We have 9 crystals that contain tantalum and want one with a formation energy of -2.267 eV/atom, allowing 0.100 eV/atom. Calculations with PBE in CP2K are made for one candidate at a time. Below is the volume per atom of each candidate, taken from earlier calculations.

```
candidate             volume per atom (Å³)
Ta3NbO10 (Amm2)                       17.4
Ta2AsP (P-6m2)                        16.7
SrTaNO2 (I4/mcm)                      13.2
TaAlPb2O6 (P4/mmm)                    12.6
TaSi4Ge5 (Cm)                         23.0
Ta2N (P-31m)                          13.3
HfTa2NbAl2Co6 (P3m1)                  13.5
TaWGe2 (P4/mmm)                       17.6
TaAlO4 (Cmmm)                         10.5
```

To choose the next candidate, we use a trend seen in earlier results for crystals that contain tantalum: where the volume per atom is larger, the formation energy is mostly higher as well.

The search opens with HfTa2NbAl2Co6. Its formation energy is -0.324 eV/atom. The result is above the target. We therefore try TaAlO4, with a smaller volume per atom of 10.5 Å³, and obtain -2.917 eV/atom. A straight line through the last two results puts the target at a volume per atom of about 11.3 Å³. Among the crystals left, TaAlPb2O6 comes nearest, with 12.6 Å³, and it gives -2.240 eV/atom. This value is within the tolerance, so this crystal is the one we wanted.